**AlInSbAs (R3m): finding the pressure that gives the wanted volume per atom**

Aim: find the pressure at which AlInSbAs (R3m) has a volume per atom of 29.034 Å³, within 0.050 Å³. The runs use PBE in GPAW. Worth bearing in mind that runs are limited to 0, 0.5, 1 and 2 GPa.

At 2 GPa the calculation returns 28.551 Å³. Current result too low. Physically, pressure lowers the volume per atom. That points towards 0.5 GPa, which returns 29.340 Å³. A straight line through the last two runs reaches the target at about 1.08 GPa. The nearest setting available is 1 GPa, which gives 29.063 Å³. 1 GPa gives 29.063 Å³, close enough to 29.034 Å³. Search closed after three runs.